### Density of In5Ag4Au3 (Cm) as a function of biaxial strain in the (010) plane

The target is a density of 10.549 g/cm³ ± 0.010 g/cm³ for In5Ag4Au3 (Cm). The required biaxial strain in the (010) plane is found from optB88-vdW runs in SIESTA. Calculations are available only at -2.25, -1.5, -0.75 and 0 %.

The run at -1.5 % returns 10.629 g/cm³.

The result so far is too high. Given that stretching a crystal usually lowers its density, -0.75 % is run next and yields 10.553 g/cm³.

After two runs, the result at -0.75 %, 10.553 g/cm³, matches the target.